## Which strain along [001] under uniaxial stress brings the band gap of MgGa2O4 (Imma) to a set value

For MgGa2O4 (Imma), the band gap is to be brought to 2.600 eV, within 0.004 eV, by choosing the strain along [001] under uniaxial stress. Calculations with PBE in SIESTA at different settings settle the question. The geometries were taken from an earlier relaxation with PBEsol, a method different from the one used here. Here the available settings are 0, +0.75, +1.5 and +2.25 %, and results exist for no others.

At 0 %, the first run gives a value of 2.655 eV. We started at one end of the available settings, and the value there is too high. Only the settings on the opposite side can help, so the next run uses +1.5 % and yields 2.599 eV. With this result inside the tolerance, the search is finished.